The task is to find, among 9 crystals of space group C2, a crystal whose minimum optical phonon frequency is 61 cm⁻¹ within 3 cm⁻¹. I run PET-OMat-S in UPET for one candidate after another. The table below lists the bulk modulus of each candidate, taken from earlier calculations.

```
candidate    bulk modulus (GPa)
Al2Cu2SeS3                   77
Ga2In4SbAs5                  49
V2MnAuO7                     66
Co4Ag                       149
Ta2W2MoN5                   350
V4Si7Ge                     167
In2Cu2SeS3                   61
In2Cu2Te3S                   47
Ta3Si2Ge4                   160
```

I choose the candidates using a trend from earlier results: among crystals of space group C2, the minimum optical phonon frequency is mostly higher where the bulk modulus is higher. I begin the search with Ta2W2MoN5 and obtain 142 cm⁻¹. Since the value is too high, I move to Co4Ag, whose bulk modulus is lower at 149 GPa. The result is 63 cm⁻¹. This is the crystal I was looking for, so the search ends after two runs.